The target is a density of 5.03 g/cm³ for AlIn4As4P (Cm), within 0.01 g/cm³. I varied the biaxial strain in the (001) plane and calculated each setting with SevenNet-l3i5+D3(BJ) in SevenNet. The settings available to me are -1, 0, +1 and +2 %, and nothing in between.

At 0 %, the first result is 5.08 g/cm³. The current value is too high. The relevant fact here is that stretching a crystal usually lowers its density. Following it, the next setting is +2 %. That run gives 4.98 g/cm³. A linear estimate through the last two runs points to about +1.0 %. +1 % is the nearest setting available, and it gives 5.03 g/cm³. This is close enough to 5.03 g/cm³. The search ends after three runs.